Task: find the share of Cd replaced by Zn at which Cd5SeS4 (Imm2) has a lattice parameter c of 5.689 Å, give or take 0.020 Å. Each run uses r2SCAN in VASP 6.6.1. Bear in mind that the runs are limited to 0, 20, 60, 80 and 100 %.

A first calculation at 80 % gives 5.551 Å. The result lies below the target, and one run gives no direction. So we also run at 100 %, which gives 5.435 Å. Fit a straight line to the last two points. It meets the target at about 56 %. So the next run is at 60 %, the nearest setting, and gives 5.686 Å. This meets the target of 5.689 Å. We stop here.